The task is to find, among 11 films that contain aluminium, one with a density of states near the Fermi level of 0.910 states/eV per atom, give or take 0.020 states/eV per atom. Each candidate is calculated in turn with PBEsol in Quantum ESPRESSO. For each candidate, the mean nearest-neighbour distance comes from earlier calculations. They are listed below.

| candidate | crystal structure | film | mean nearest-neighbour distance (Å) |
|---|---|---|---|
| TiNbAlC(10-10) | P-3m1 | 5.3 Å | 2.2467 |
| Sc3Zr3Al2(111) | – | 10 Å, Zr at the surface | 2.9614 |
| TiAl(110) | P4/mmm | 12.0 Å | 2.7678 |
| YAl3Ni(010) | Pnma | 4.0 Å | 2.4919 |
| HfAlPd(110) | half-Heusler | 10.9 Å | 2.5860 |
| Al5Ni2IrRu2(110) | P4mm | 8.4 Å | 2.4858 |
| TiTaAlSi(11-20) | – | 7 Å, Al at the surface | 2.5083 |
| TiTaAl4(010) | Amm2 | 5.9 Å | 2.7365 |
| MgAlB4(100) | Immm | 7.6 Å | 1.9178 |
| Al2CoAg(110) | P4/mmm | 4.0 Å | 2.5042 |
| Ti4Al2CN(10-10) | P-3m1 | 7.8 Å | 2.2098 |

Among films that contain aluminium, a larger mean nearest-neighbour distance usually goes with a higher density of states near the Fermi level. The search uses this as a guide.

The first candidate is TiTaAl4(010). Its density of states near the Fermi level comes out at 0.612 states/eV per atom.

This is below the target. A candidate with a larger mean nearest-neighbour distance should help, and Sc3Zr3Al2(111) has one, at 2.9614 Å. Its result is 1.335 states/eV per atom.

By a linear estimate, the target sits at a mean nearest-neighbour distance of about 2.8292 Å. The best match left is TiAl(110), whose mean nearest-neighbour distance is 2.7678 Å. The calculation gives 0.896 states/eV per atom.

This crystal matches 0.910 states/eV per atom closely enough. The search is over.